Calculations with r2SCAN in VASP determine the pressure at which MnGeO3 (R-3) has a mean nearest-neighbour distance of 1.870 Å, to within 0.002 Å. The available settings are limited to 0, 5, 10, 15 and 20 GPa.

Run 1 at 0 GPa yields 1.919 Å.

Pressure usually brings the atoms closer together. With the value too high, the next run uses 10 GPa and gives 1.893 Å.

A straight line through the last two runs reaches the target at about 18.8 GPa. The nearest available setting, 20 GPa, gives 1.871 Å.

The target is 1.870 Å, and this result is within tolerance. The search ends after three runs.